The bulk modulus of NaF (rock salt) as a function of share of F replaced by Cl

At what share of F replaced by Cl would the bulk modulus of NaF (rock salt) reach 21 GPa, within 1 GPa? Calculations with MACE-MPA-0 in MACE 0.3.16 were used to find out. Only a fixed set of settings was available for the simulations: 0, 25, 50, 75 and 100 %.

The first run, at 50 %, gave 27 GPa.

The first value was too high. Without knowing which way to move, we ran a second calculation at 100 %, which gave 21 GPa. That settled it. The result lay within the tolerance, and two runs had been enough.